This section searches 13 crystals of four elements for a Young's modulus of 34.68 GPa, within 6.00 GPa. Each candidate is calculated in turn with PET-OMAD-S in UPET 0.3.1.

Earlier calculations give the mean nearest-neighbour distance for every candidate. They are listed below.

```
candidate,mean nearest-neighbour distance (Å)
Ti2TaNbSi4 (Pmmm),2.560
Al3In2As3P2 (R3m),2.459
Cd6Te3Se2S (Pm),2.642
CdCu3Se2S2 (P3m1),2.291
AlGa2In2N5 (C222),1.990
In3BAs2P2 (Pmm2),2.313
In6SbAsP4 (C222),2.584
AlGaSbAs (Pc),2.502
Ca2Mg3CdSb4 (Cm),2.910
SiGe4SnN8 (R3m),1.929
Si3Ge2SnC2 (Pm),2.071
LiBe2SiGe (P4/nmm),2.361
Al8Cu4AgIr3 (Cm),2.486
```

Among crystals of four elements, a larger mean nearest-neighbour distance mostly goes with a lower Young's modulus. The search uses this to pick candidates. LiBe2SiGe is calculated first. It gives 109.33 GPa. The target is lower than this. A larger mean nearest-neighbour distance is needed. In6SbAsP4, with 2.584 Å, yields 68.15 GPa. This is above the target. The next crystal is Cd6Te3Se2S, whose mean nearest-neighbour distance of 2.642 Å is larger. It gives 38.46 GPa. The tolerance is met. The search ends after three runs.